# On the biaxial strain in its plane required for a given band gap of CaSn3O4 (single layer)

This problem asks for the biaxial strain in its plane that brings the band gap of CaSn3O4 (single layer) to 2.767 eV, within 0.010 eV. Each run is an HSE06@PBE calculation in GPAW 26.7.0. The geometries used here come from a relaxation carried out beforehand with PBE. Calculations can be carried out only at the following settings: 0, +1, +2 and +3 %.

Starting at +3 %, the calculation gives 2.861 eV. The first run, at the extreme setting, gave a value that was too high, which leaves only one direction open. The run at +1 % comes next and yields 2.730 eV.

A straight line through the last two runs reaches the target at about +1.6 %. The nearest available setting is +2 %, which gives 2.794 eV. No available setting meets the target of 2.767 eV. The neighbouring settings +1 % and +2 % bracket it, yet both results fall outside the tolerance. The nearest is +2 %, at 2.794 eV, and linear interpolation between the two places the target at about +1.6 %.